The task: find one of 12 crystals that contain lead whose effective electron mass is 0.67 mₑ, within 0.02 mₑ. We calculate candidates one by one with GLLB-SC in GPAW. The geometries are those relaxed with r2SCAN, not with the method used for the values. The table below shows the minimum direct gap for each candidate, taken from earlier calculations.

| candidate | structure | minimum direct gap (eV) |
|---|---|---|
| MgPbSeS | Pmm2 | 2.76 |
| Ga2PbTe4 | Cccm | 1.50 |
| CsPbF3 | cubic perovskite | 5.23 |
| Ti4Pb2O9F2 | C2/m | 4.42 |
| CdPbSe2 | I4/mcm | 0.61 |
| HgPb5S6 | P-6m2 | 1.67 |
| BePb2SeS2 | P3m1 | 2.30 |
| Hg2PbTe2Se | Imm2 | 0.97 |
| PbZrO3 | cubic perovskite | 4.66 |
| Zn2Pb2SeS3 | P3m1 | 2.33 |
| Hf2SnPbO6 | Amm2 | 4.22 |
| PbClF | P4/nmm | 5.98 |

Earlier results for crystals that contain lead show that those with a larger minimum direct gap mostly have a larger effective electron mass. We use this to guide the choice.

The search begins with Ga2PbTe4, at an effective electron mass of 0.29 mₑ. This is too low. So we pick a crystal with a larger minimum direct gap: Zn2Pb2SeS3, with 2.33 eV. It gives 0.79 mₑ. Fit a straight line to the last two results. The target sits at a minimum direct gap of about 2.13 eV. BePb2SeS2, with 2.30 eV, is the best match left and yields 0.66 mₑ. So this crystal is the one we want. The search ends.